Searching among crystals with the antifluorite structure for a target maximum zone-centre phonon frequency without LO shift

The question in this section is which of 13 crystals with the antifluorite structure has a maximum zone-centre phonon frequency without LO shift of 304 cm⁻¹, to within 10 cm⁻¹. The maximum zone-centre phonon frequency without LO shift was calculated one candidate at a time with r2SCAN in VASP 6.6.1. For each of the candidates, the bulk modulus is known from previous calculations. These values are given below.

```
candidate  bulk modulus (GPa)
K2O                     32.59
Al2Pt                  143.23
Mg2C                   100.40
In2Pd                   89.62
Cd2C                    97.27
Ga2Pd                  111.22
Mg2Pd                   62.18
Be2C                   203.84
Al2Au                  119.20
Pd2Si                  175.53
Ir2P                   303.13
Ga2Pt                  135.90
Al2Cu                  106.65
```

Among crystals with the antifluorite structure, previous results show that the maximum zone-centre phonon frequency without LO shift is mostly higher where the bulk modulus is higher, so the choice was guided by the bulk modulus.

The search started with Al2Cu, giving a maximum zone-centre phonon frequency without LO shift of 288 cm⁻¹. The result falls short of the target, so Ga2Pd was chosen for its higher bulk modulus (111.22 GPa). It gives 178 cm⁻¹. Contrary to the rule of thumb, Ga2Pd is further from the target, so other factors besides the bulk modulus must play a part. The search continues. Since the result is too low, I moved to Pd2Si, whose bulk modulus is higher at 175.53 GPa, and this gives 318 cm⁻¹. The last two results give a linear estimate of about 169.10 GPa for the bulk modulus. Among those left, Al2Pt comes nearest at 143.23 GPa, and its result is 298 cm⁻¹. This is close enough to 304 cm⁻¹ to meet the tolerance, so this crystal is the one that was wanted.